## Volume per atom across crystals that contain phosphorus: search for a target value

We search 13 crystals that contain phosphorus for a volume per atom of 21.1 Å³, within 0.2 Å³, running GFN1-xTB in tblite 0.8.0 on a single candidate at each step.

The following table gives the mean atomic mass of the candidates, known before the search.

| candidate | structure | mean atomic mass (u) |
|---|---|---|
| In6As3P2N | P3m1 | 82 |
| Al3Ga2As3P2 | Imm2 | 51 |
| Al7AsP6 | Cm | 32 |
| AlGa3In2P6 | Pm | 54 |
| Sc2Al6Ga3InP12 | P1 | 39 |
| In5AsP4 | I-4m2 | 77 |
| AlGa6As5P2 | Cm | 63 |
| Al4AsP3 | I2_12_12_1 | 34 |
| In5AsP3N | Cm | 76 |
| In4As2PN | R3m | 82 |
| Al2Ga2InAsP4 | Cm | 51 |
| Al2InP3 | Imm2 | 44 |
| GaB7P4N4 | Pmm2 | 20 |

The choice follows a trend in earlier results for crystals that contain phosphorus: where the mean atomic mass is higher, the volume per atom is mostly larger as well. First, we calculate Al2InP3 and obtain 23.0 Å³. Too high, so we turn to Al7AsP6, whose mean atomic mass of 32 u is lower. It gives 21.5 Å³. To bring the result down toward the target, we choose a lower mean atomic mass: GaB7P4N4 with 20 u, giving 12.8 Å³. The search ends here without a match. The results so far and the search rule place the wanted crystal at mean atomic mass between 20 u and 32 u, but none of the untried candidates falls in that range. The closest result is that of Al7AsP6, at 21.5 Å³.